**Nb2MoO8 (Cmm2): dependence of the mean nearest-neighbour distance on biaxial strain in the (001) plane**

Target: a mean nearest-neighbour distance of 1.8462 Å (tolerance 0.0020 Å) for Nb2MoO8 (Cmm2), adjusted through the biaxial strain in the (001) plane. Method: PET-OMAD-S, UPET 0.3.1. The computed settings are restricted to 0, +1, +2 and +3 %.

Starting at +3 %, the calculation gives 1.8774 Å. It is known that stretching a crystal usually moves its atoms apart. As the value so far is too high, the next run used +2 % and yielded 1.8666 Å. A linear estimate based on the last two runs gives about +0.1 %. Of the available settings, 0 % is closest. It yields 1.8453 Å. The result agrees with the target of 1.8462 Å within the tolerance, so no further runs were made.

The complete set of runs, in the order performed, is given in the following table.

```
strain (%)  mean nearest-neighbour distance (Å)
3                                        1.8774
2                                        1.8666
0                                        1.8453
```